**Selecting among bismuth-doped crystals by change in volume per atom**

Among 12 bismuth-doped crystals, one with a change in volume per atom of 4.14 %, to within 0.20 %, is sought. Each candidate is calculated in turn with r2SCAN+D3(BJ)-ATM in the unnamed plane-wave code. The following values of distance to the site's neighbours come from earlier calculations on the candidates.

| candidate | crystal structure | defect | mean distance to neighbours (Å) |
|---|---|---|---|
| Cu2O | Pn-3m | Bi-doped, cell of 24 atoms | 2.33 |
| GaS | R-3m | Bi-doped, cell of 52 atoms | 2.63 |
| TiTaCN | R3m | Bi-doped, cell of 28 atoms | 2.35 |
| CdCu2SnSe4 | I-42m | Bi-doped, cell of 32 atoms | 2.75 |
| SiGe5N8 | Pm | Bi-doped, cell of 28 atoms | 2.13 |
| Ca3SnO | Pm-3m | Bi-doped, cell of 40 atoms | 3.43 |
| ScVO4 | I4_1/a | Bi-doped, cell of 24 atoms | 2.00 |
| Cu2GeSe3 | Imm2 | Bi-doped, cell of 30 atoms | 2.61 |
| SiC | P6_3mc | Bi-doped, cell of 48 atoms | 2.14 |
| HfO2 | P4_2/nmc | Bi-doped, cell of 48 atoms | 2.17 |
| InCuTe2 | I-42d | Bi-doped, cell of 32 atoms | 2.74 |
| HgTe | zinc blende | Bi-doped, cell of 32 atoms | 2.80 |

Earlier results for bismuth-doped crystals show that those with a larger distance to the site's neighbours mostly have a smaller change in volume per atom. This trend guided the choice of candidates.

The search starts with Bi-doped CdCu2SnSe4, which gives 1.29 %. Too low, so the search moves to a smaller distance to the site's neighbours. Bi-doped SiGe5N8, with 2.13 Å, gives 4.19 %. This is the crystal sought. The search took two runs.